# Screening of crystals that contain fluorine for a chosen value of the Debye temperature

This search targets a Debye temperature of 401.9 K (within 8.0 K) among 9 crystals that contain fluorine. I calculate candidates one by one with PET-OMat-S+D3(BJ) in UPET.

The table gives the volume per atom of every candidate, as obtained in earlier calculations.

```
candidate                 volume per atom (Å³)
KMnF3 (cubic perovskite)                15.197
Li2MnF6 (P4_2/mnm)                      10.400
K4MgNi3F12 (Im-3m)                      13.117
K2MgSnF6 (C2/m)                         15.673
K2GaAgF6 (Fm-3m)                        15.898
InF3 (R-3c)                             15.032
K2MgMnF6 (C2/m)                         14.067
K2MgFeF6 (C2/m)                         13.779
Li2TiF6 (P4_2/mnm)                      10.711
```

For crystals that contain fluorine, earlier results indicate that the Debye temperature is mostly lower where the volume per atom is larger. This guides my choice.

I begin with InF3 and find a Debye temperature of 280.7 K.

Since the value is too low, the next candidate should have a smaller volume per atom. I take K4MgNi3F12 (13.117 Å³), which yields 478.3 K.

A straight line through the last two results puts the target at a volume per atom of about 13.857 Å³. Of the remaining candidates, K2MgFeF6 (13.779 Å³) comes closest and gives 419.1 K.

From a linear estimate based on the last two results, I expect the target near a volume per atom of 13.971 Å³. The nearest remaining candidate is K2MgMnF6, at 14.067 Å³, which yields 402.8 K.

This crystal is the one sought, as its value is close enough to 401.9 K to meet the tolerance.